## Tuning the mean nearest-neighbour distance of C (diamond) by share of C replaced by Si

This search determines the share of C replaced by Si that gives C (diamond) a mean nearest-neighbour distance of 1.9123 Å within 0.0400 Å. Each run is a PBEsol calculation in ABINIT. No runs can be made at settings other than 0, 25, 50, 87.5 and 100 %.

A first run at 100 % yields 2.3527 Å. The first run used the setting at one end of the range. Its value was too high. Only settings on one side are left, so 50 % is next. It gives 1.8853 Å. This run is within the tolerance. No further settings are tried.